**Searching crystals of space group Amm2 for a target minimum direct gap**

Using PBE in Quantum ESPRESSO, we calculate the minimum direct gap of 11 crystals of space group Amm2 one after another until one reaches 3.454 eV within 0.100 eV.

The following table gives the formation energy of each candidate as obtained in earlier calculations.

```
candidate,formation energy (eV/atom)
ZnBe3O4,-2.2905
RbTaO3,-2.5611
MgNb2SnO8,-2.2125
Ba2TiPbO6,-2.3742
Ba3ZrTiSnO9,-2.8213
Ba2SrZr3O9,-3.2763
AlGa3As2P2,-0.4209
AlIn3As2P2,-0.2969
SrTi2SnO6,-2.7264
La4Se3S2O2,-2.1358
PbZrO3,-2.4830
```

Among crystals of space group Amm2, a higher formation energy mostly goes with a smaller minimum direct gap in earlier results. We use this trend to choose the next candidate.

The search begins with AlIn3As2P2, which yields 0.378 eV. Since the result is too low, the next candidate has a lower formation energy. For Ba3ZrTiSnO9 (-2.8213 eV/atom), we obtain 2.735 eV. Being below the target, this points to a crystal with a lower formation energy, and Ba2SrZr3O9, at -3.2763 eV/atom, yields 3.478 eV. The result identifies this crystal as the one sought.